Out of 11 crystals that contain indium, the goal is one with a Young's modulus of 89.2 GPa, within 9.0 GPa. Candidates are calculated one after another with PBEsol in VASP. Previous calculations have already provided the formation energy of all candidates, as shown here:

| candidate | structure | formation energy (eV/atom) |
|---|---|---|
| YAl2InN4 | C2/m | -0.98 |
| ScInN2 | P-6m2 | -0.88 |
| HfIn3N4 | Pm-3m | -0.24 |
| GaIn2P3 | I-4m2 | -0.25 |
| AlInB2O6 | R-3 | -2.49 |
| In2Ag2TeSe3 | C2 | -0.33 |
| In2S3 | R-3c | -0.57 |
| In4AsN3 | P-43m | 0.11 |
| ZnIn2Te4 | I-4 | -0.32 |
| NaIn3 | Cu3Au type | -0.10 |
| LuAl2InO6 | R3 | -2.91 |

Earlier results for crystals that contain indium show that those with a higher formation energy mostly have a lower Young's modulus. That is a useful guide when choosing the next candidate.

The calculation for YAl2InN4, the first candidate, gives 304.0 GPa. We are above the target, so I chose In4AsN3, which has a higher formation energy (0.11 eV/atom). The calculation gives 98.0 GPa. So this crystal is the one, found after two runs.